FeNiPd2 (P2/m): pressure required for a target volume per atom

The pressure is sought at which FeNiPd2 (P2/m) has a volume per atom of 12.764 Å³, within 0.030 Å³, using calculations with vdW-DF-C09 in SIESTA 5.4.2. No settings other than 0, 4, 8 and 12 GPa were accessible to the calculations.

The initial run at 0 GPa yields 13.033 Å³.

The value so far is too high. Since pressure lowers the volume per atom, the next setting is 4 GPa, which gives 12.779 Å³.

With this value inside the tolerance, no further runs are needed.